### Finding the shear strain ε_xz that gives Tl (hcp) the shortest interatomic distance we want

Suppose we want the shortest interatomic distance of Tl (hcp) to be 3.368 Å, give or take 0.003 Å. What shear strain ε_xz is needed? Calculations with PBEsol, using the unnamed code, will tell us. Each calculation has to use one of the settings listed here: 0, +0.29, +0.57, +0.86, +1.14, +1.43, +1.71 and +2 %.

Our first calculation is at 0 %. The result is 3.393 Å. Our first run sat at one end of the range of settings, and the value it gave was too high. The only way forward is towards the other end, so we try +0.86 % next and obtain 3.369 Å. The result is close enough to the target value of 3.368 Å, so no further runs are needed.